Selection by elastic constant C11 within a set of crystals with the spinel structure

This search covers 11 crystals with the spinel structure. The target is an elastic constant C11 of 238.6 GPa, within 7.0 GPa. PBEsol calculations in VASP are run for one candidate at a time.

The candidates and their volumes per atom, known from earlier calculations, are shown in the table below.

```
candidate  volume per atom (Å³)
CaY2Se4                   29.85
MgSc2S4                   21.17
Al2CuSe4                  20.19
ZnGa2O4                   10.40
HfZn2O4                   11.55
Al2NiO4                    9.39
Mg2SnO4                   11.28
In2NiS4                   19.92
Sc2ZnS4                   20.10
MgIr2O4                   11.59
SiSn2N4                   11.41
```

Among crystals with the spinel structure, a larger volume per atom mostly goes with a lower elastic constant C11. The search uses this rule to choose the next candidate. The first candidate is Al2CuSe4. Its elastic constant C11 comes out as 107.1 GPa. The target is higher than this result. A candidate with a smaller volume per atom is therefore chosen. Mg2SnO4, at 11.28 Å³, gives 202.6 GPa. This is too low. A crystal with a smaller volume per atom is next: Al2NiO4, with 9.39 Å³. It gives 237.1 GPa. This crystal meets the requirement. The search ends after three runs.